The question for Ge (diamond) is at which pressure its lattice parameter a reaches 5.574 Å, within 0.005 Å. We are answering it with LDA calculations in SIESTA. For now, the set of settings we can run is limited to 0, 1, 2 and 4 GPa.

The first run, at 0 GPa, gives 5.672 Å.
Our current value is too high, and pressure usually shortens the lattice parameters. That tells us which side to search, so the next setting was 1 GPa, giving 5.645 Å.
From the last two points, a straight line hits the target at roughly 3.6 GPa. The closest setting on offer is 4 GPa, with a result of 5.574 Å.
That result falls inside the tolerance, which completes the search.

For reference, the full set of runs follows in the order they were carried out.

```
pressure (GPa),a (Å)
0,5.672
1,5.645
4,5.574
```